The question is which biaxial strain in the (001) plane gives Zr3Hf2O10 (I4/mmm) a volume per atom of 11.12 Å³, within 0.01 Å³. It is answered by calculations with MACE-MPA-0, carried out in MACE 0.3.16. Calculations are available only at the following settings: -1.5, -1, -0.5 and 0 %.

The search begins at −1 %, which gives 11.03 Å³. The next run uses 0 % and gives 11.22 Å³. This choice follows from the value so far being too low, since stretching a crystal usually gives it more volume. On a straight line through the two latest runs, the target falls at about −0.53 %. At −0.5 %, the nearest setting, the value is 11.12 Å³. The run at −0.5 % gives 11.12 Å³, which lies within the tolerance. The search ends here, after three runs.